Calculations with PET-OMat-S+D3(BJ) in UPET 0.3.1 were used to find at which biaxial strain in the (0001) plane the volume per atom of Mo4Se7S (P3m1) came to 19.167 Å³, within 0.020 Å³. Only -1.5, -1, -0.5 and 0 % were available as settings for the runs.

A first run was made at 0 %, giving 19.454 Å³.

At this point the result was too high. It is known that stretching a crystal usually gives it more volume, so the search moved to −1 %. This gave 19.167 Å³. Since this lay within the tolerance, the search was complete.